## Share of Se replaced by Te and the volume per atom of TiSe3 (P2_1/m)

At which share of Se replaced by Te does the volume per atom of TiSe3 (P2_1/m) reach 25.0 Å³, within 0.3 Å³? rev-vdW-DF2 calculations in VASP are used to find out. Runs are available only at 0, 33.3, 50, 83.3 and 100 %.

We begin at 50 % and obtain 24.1 Å³. The value falls short of the target. With a single point the direction is unknown, so the next run is at 0 %, giving 21.3 Å³. The direction was wrong. A run at 83.3 %, on the opposite side, gives 25.7 Å³. Between the adjacent settings 50 % and 83.3 % the result crosses 25.0 Å³, yet neither run is within the tolerance. Of the two, 83.3 % is closer, giving 25.7 Å³. A linear estimate puts the crossing at about 69 %.